The task is to find, among 12 crystals of space group Amm2, one with a bulk modulus of 188 GPa (within 9 GPa). Candidates are calculated one by one using PET-MAD-S 1.6 in UPET 0.3.1.

Here is the volume per atom of each candidate, from earlier calculations.

<table>
<tr><th>candidate</th><th>volume per atom (Å³)</th></tr>
<tr><td>CdCu2SnSe2S2</td><td>22.835</td></tr>
<tr><td>Nb3V2CN4</td><td>10.125</td></tr>
<tr><td>AlIn3SbP3</td><td>26.493</td></tr>
<tr><td>Pd2Pt4Ge3</td><td>15.435</td></tr>
<tr><td>GaIn3Sb3As</td><td>31.732</td></tr>
<tr><td>NaScBi2Sb2</td><td>28.041</td></tr>
<tr><td>W3Mo3B2P2</td><td>12.754</td></tr>
<tr><td>WMoSO3</td><td>12.764</td></tr>
<tr><td>GaIn3Sb3N</td><td>27.767</td></tr>
<tr><td>Al3In3Sb2AsP3</td><td>25.928</td></tr>
<tr><td>Cs4Au4I3Br9</td><td>36.566</td></tr>
<tr><td>GaIn3Sb3P</td><td>30.956</td></tr>
</table>

Earlier results for crystals of space group Amm2 show that those with a larger volume per atom mostly have a lower bulk modulus. We use this to choose the next candidate.

1. The first candidate is GaIn3Sb3As. Its bulk modulus comes out at 47 GPa.
2. The result is too low. We move to Pd2Pt4Ge3, whose volume per atom is smaller at 15.435 Å³, and get 155 GPa.
3. By a linear estimate, the target needs a volume per atom of about 10.455 Å³. Among the remaining crystals, Nb3V2CN4 is closest at 10.125 Å³. Its result is 266 GPa.
4. The linear estimate is a volume per atom of about 13.856 Å³. WMoSO3, whose volume per atom is 12.764 Å³, comes nearest and gives 193 GPa.

This is the crystal we were looking for, so the search stops here.